### Screening crystals that contain tin by Fermi velocity

Calculations in SIESTA 5.4.2 with PBE give the Fermi velocity of one candidate at a time. The search covers 14 crystals that contain tin. The target is 6.7 ×10⁵ m/s, within 0.3 ×10⁵ m/s.

Each candidate has a known mean nearest-neighbour distance. These values come from earlier calculations and are listed below.

| candidate | structure | mean nearest-neighbour distance (Å) |
|---|---|---|
| CuAuSnSb | P3m1 | 2.734 |
| HfAgSn | half-Heusler | 2.905 |
| GeSn2C | R3m | 2.370 |
| GeSnN2 | R-3m | 2.257 |
| ZnCoNiSn | P4mm | 2.595 |
| HfSiSnC | P3m1 | 2.151 |
| SnPb | I-4m2 | 3.183 |
| Ni2PdSn | Heusler | 2.645 |
| NiAuSn2 | P-3m1 | 2.673 |
| NiCuSn2 | P-3m1 | 2.599 |
| NiAuPdSn | P3m1 | 2.552 |
| CuAg2Sn | Heusler | 2.873 |
| InCuSn | P3m1 | 2.746 |
| LiAg2Sn | Heusler | 2.904 |

The choice is guided by earlier results. In crystals that contain tin, a larger mean nearest-neighbour distance mostly comes with a higher Fermi velocity. The search begins with LiAg2Sn. It gives 11.6 ×10⁵ m/s. That is too high. So a crystal with a smaller mean nearest-neighbour distance comes next: NiAuPdSn, whose mean nearest-neighbour distance is 2.552 Å. It gives 4.7 ×10⁵ m/s. By a straight line through the last two points, the target needs a mean nearest-neighbour distance near 2.654 Å. Ni2PdSn is closest, at 2.645 Å, and gives 5.3 ×10⁵ m/s. Draw a straight line through the last two results. It reaches the target near a mean nearest-neighbour distance of 2.862 Å. The closest remaining candidate is CuAg2Sn (2.873 Å), which gives 11.8 ×10⁵ m/s. Next comes a linear estimate: a mean nearest-neighbour distance of about 2.694 Å. That points to NiAuSn2, whose mean nearest-neighbour distance is 2.673 Å. It gives 6.9 ×10⁵ m/s. This is within the tolerance. It is the crystal we were looking for.